Search over strain along [001] under uniaxial stress for a target c-axis Drude plasma energy of YZn (CsCl type)

For YZn (CsCl type), the strain along [001] under uniaxial stress is sought at which the c-axis Drude plasma energy equals 3.9 eV to within 0.1 eV. The runs were made in the unnamed code with PBEsol. Calculations can be carried out only at the following settings: -3, -1.5, +1.5 and +3 %.

A first run was made at -3 %, giving 3.5 eV.

Since the first run, at an extreme setting, gave a value that was too low, the settings on one side only are left. The next run is made with -1.5 %, giving 3.9 eV. The tolerance is met, so the search is ended here.